At which biaxial strain in the (100) plane the density of MgSiAs2 (I-42d) reaches 3.738 g/cm³, within 0.009 g/cm³, is determined below by a series of LDA calculations in SIESTA. The available runs are restricted to the settings -4.5, -3, -1.5 and 0 %.

The first run, at 0 %, gives 3.620 g/cm³.

The last value was too low. Because stretching a crystal usually lowers its density, the search continued at -3 %, where the value is 3.738 g/cm³. The value is within the tolerance of the target, so the search stops here, after two runs in total.